Calculations with PBE in VASP were used to find the share of Ga replaced by In giving AlGa4Sb5 (Cm) a lattice parameter b of 4.454 Å, within 0.010 Å. Runs were possible only at the following settings: 0, 37.5, 62.5, 75 and 100 %.

The search began at 75 %, which gave 4.588 Å. The result exceeded the target, but a single run gave no direction. A second run at 62.5 % gave 4.554 Å.

From the last two runs, a linear estimate pointed to about 26 %. At 37.5 %, the nearest setting available, the result was 4.494 Å. The step had helped but fell short, and a run further on at 0 % gave 4.428 Å. The search stopped here with no setting inside the tolerance. The target, 4.454 Å, lay between the results of the adjacent settings 0 % and 37.5 %, and neither was within the tolerance. Of the two, 0 % was closer, with 4.428 Å. A straight line between the results met the target at about 15 %.

A record of all runs, in the order in which they were performed, is given below.

```
share replaced (%)  b (Å)
75                  4.588
62.5                4.554
37.5                4.494
0                   4.428
```